# Selecting from crystals of two elements by c-axis lattice thermal conductivity at 300 K

We look among 9 crystals of two elements for one with a c-axis lattice thermal conductivity at 300 K of 102 W/(m K), within 4 W/(m K). The candidates are calculated one after the other with PET-MAD-S 1.6, using UPET 0.3.1.

Each candidate's transverse speed of sound, known from earlier work of this kind, is given in the table that follows.

\begin{tabular}{lr}
\hline
candidate & transverse speed of sound (km/s) \\
\hline
SiC (P3m1) & 7.237 \\
GeO2 (P3\_121) & 2.488 \\
Al2O3 (R-3c) & 6.286 \\
Si3Ge (P-4m2) & 4.081 \\
SiO2 (rutile) & 7.205 \\
ScN (P6\_3/mmc) & 4.298 \\
Si5Ge (P3m1) & 4.319 \\
MgSe (wurtzite) & 2.301 \\
SiGe (wurtzite) & 3.542 \\
\hline
\end{tabular}

Within crystals of two elements, earlier calculations suggest that a higher transverse speed of sound usually comes with a higher c-axis lattice thermal conductivity at 300 K. That tendency guides which candidate is tried next.

First, Al2O3 is calculated, giving 37 W/(m K). That is too low, so the next candidate is a crystal with a higher transverse speed of sound: SiC, whose transverse speed of sound is 7.237 km/s. It gives 363 W/(m K). That is too high, so the next candidate is a crystal with a lower transverse speed of sound: SiO2, whose transverse speed of sound is 7.205 km/s. It gives 105 W/(m K). The result fits the target, so this is the crystal in question. In all, three runs were made.